**Finding the strain along [100] under uniaxial stress that gives YSc2In2N5 (Imm2) a set minimum direct gap**

At which strain along [100] under uniaxial stress would the minimum direct gap of YSc2In2N5 (Imm2) come to 1.04 eV, within 0.01 eV? We answered this with PBE runs in VASP 6.6.1. Runs were possible only at -1, -0.5, 0, +0.5 and +1 %.

The search began at 0 %, with a result of 0.99 eV.

As the value was too low and the direction unclear, we made a second run at +1 %. The result was 1.04 eV.

This was within the tolerance, and the search ended after two runs.